Searching crystals that contain lead for a given minimum direct gap

Problem: from 16 crystals that contain lead, find a crystal with a minimum direct gap of 0.789 eV (tolerance 0.100 eV). The minimum direct gap is computed with PBE in GPAW for one candidate at a time. Before these calculations, the structures had been relaxed with a different method, r2SCAN. For all candidates the mean atomic mass is known in advance:

| candidate | mean atomic mass (u) |
|---|---|
| HgPb3S4 (P3m1) | 118.80 |
| SnPbBr2F2 (P4mm) | 87.29 |
| SnPb2Te2Se (Cm) | 144.55 |
| TiPbS3 (P4mm) | 70.25 |
| Cd5PbSe4S2 (Cm) | 95.77 |
| Nb2Pb4O9 (P-3m1) | 77.24 |
| ZnPbO2 (P4mm) | 76.14 |
| Pb2TeS (Pmm2) | 143.51 |
| LaTaPb2O6 (C2/m) | 83.03 |
| ZrHfPb2O6 (P4mm) | 78.01 |
| ZrTi2Pb3O9 (Pmm2) | 63.50 |
| Ta2Pb3O8 (C2) | 85.50 |
| Pb6SeS5 (P-6m2) | 123.54 |
| SnPbI2F2 (P4mm) | 102.95 |
| SnPbCl2F2 (P4mm) | 72.47 |
| CdPb3Se4 (C2/m) | 131.24 |

For crystals that contain lead, earlier results suggest that a higher mean atomic mass usually comes with a smaller minimum direct gap, so the choice follows that trend.

We start with ZnPbO2, which gives 2.105 eV. Since the value exceeds the target, we turn to a crystal with a higher mean atomic mass, HgPb3S4 (118.80 u). Its result is 0.952 eV. A linear estimate places the target near a mean atomic mass of 124.83 u. The next candidate is Pb6SeS5 (123.54 u), the closest of those remaining, with a result of 1.256 eV. The rule of thumb fails for Pb6SeS5, whose result moved away from the target. The mean atomic mass is a guide, not a complete description, and further candidates are needed. Since the value exceeds the target, we turn to a crystal with a higher mean atomic mass, Pb2TeS (143.51 u). Its result is 0.545 eV. Linear estimate from the last two results: the target should lie at a mean atomic mass near 136.66 u. The closest remaining candidate is CdPb3Se4, with 131.24 u. Its result is 0.818 eV. Since this value is within the tolerance of the target, the crystal is the one sought, found after five runs.